**The biaxial strain in the (100) plane at which Fe2Ni5Pt (Pmmm) reaches a chosen density**

The question was at which biaxial strain in the (100) plane the density of Fe2Ni5Pt (Pmmm) comes to 11.289 g/cm³, within 0.020 g/cm³. I answered it by calculations with PBEsol in VASP. The calculations can only be carried out at -3.6, -2.4, -1.2 and 0 %, so the answer is limited to these settings.

A first run at 0 % gave a value of 11.046 g/cm³. It is known that stretching a crystal usually lowers its density. As the value was too low, the next run used −1.2 %, and the result was 11.164 g/cm³. The last two runs, joined by a straight line, suggest about −2.5 %. At −2.4 %, the nearest setting available, the result was 11.293 g/cm³. With this result the target is met within the tolerance, after three runs.